Adjusting biaxial strain in the (0001) plane to reach a target volume per atom in GaN (wurtzite)

The aim is to find the biaxial strain in the (0001) plane that brings the volume per atom of GaN (wurtzite) to 11.03 Å³, within a tolerance of 0.03 Å³. The calculations are carried out with r2SCAN+D3(BJ)-ATM in the unnamed code. Calculations could be carried out only at the following settings: -1.5, -0.75, 0, +0.75 and +1.5 %.

The first run, at 0 %, gave 11.30 Å³. Since the value so far is too high and stretching a crystal usually gives it more volume, the search continued with -1.5 %. This run gave 11.04 Å³. This result falls within the accepted tolerance around the target of 11.03 Å³. No further setting was tested.